### Target density of Sr2SnO4 (Cmce): determination of the share of Sr replaced by Ba

Calculations with r2SCAN in VASP determine the share of Sr replaced by Ba at which the density of Sr2SnO4 (Cmce) comes to 6.143 g/cm³, within 0.050 g/cm³. Runs can be performed at 0, 25, 50, 75 and 100 % and at no other setting.

The search begins at 25 %, giving 5.920 g/cm³.

This is too low, and one run does not show which way to go, so a second run follows at 50 %. It gives 6.150 g/cm³.

The result is within the tolerance, so the search stops here, after two runs.

Between the runs, interpolation gives 6.143 g/cm³ at about 49.2 %.